To find a crystal with an ionisation energy of 5.605 eV, within 0.080 eV, among 11 films with (10-10) faces, we calculate the ionisation energy of the candidates one by one, with PBEsol in GPAW. The crystal structures were relaxed beforehand with PBE. Earlier calculations give the band gap of each candidate, as listed below.

| candidate | crystal structure | film | band gap (eV) |
|---|---|---|---|
| CsTlI2(10-10) | P-3m1 | 13.5 Å | 2.82 |
| LiMgP(10-10) | P-62m | 11.3 Å | 0.55 |
| SiC(10-10) | P6_3mc | 10.7 Å, H-capped | 2.45 |
| Si(10-10) | P6_3/mmc | 13.3 Å, H-capped | 0.60 |
| HfTiC2(10-10) | R-3m | 3.7 Å | 0.40 |
| SiO2(10-10) | P3_121 | 15.9 Å | 2.51 |
| ScGa3N4(10-10) | – | 11 Å, Sc at the surface | 1.39 |
| CdSe(10-10) | wurtzite | 15.2 Å | 0.93 |
| AlN(10-10) | wurtzite | 5.4 Å | 2.54 |
| CdTe(10-10) | – | 12 Å, Te at the surface | 1.19 |
| GaAs(10-10) | wurtzite | 14.0 Å | 0.70 |

We are guided by earlier results for films with (10-10) faces, in which those with a larger band gap mostly show a higher ionisation energy.

1. First we calculate HfTiC2(10-10) and obtain 3.976 eV.
2. Too low. The next candidate, ScGa3N4(10-10), has a larger band gap of 1.39 eV and gives 3.598 eV.
3. ScGa3N4(10-10) did not behave as the rule of thumb predicts, since its result moved away from the target. So the band gap is not everything, and we continue. Since the value is too low, we pick a candidate with a larger band gap. That is CsTlI2(10-10), at 2.82 eV, which yields 5.569 eV.

That matches the target of 5.605 eV, so this crystal is the one sought.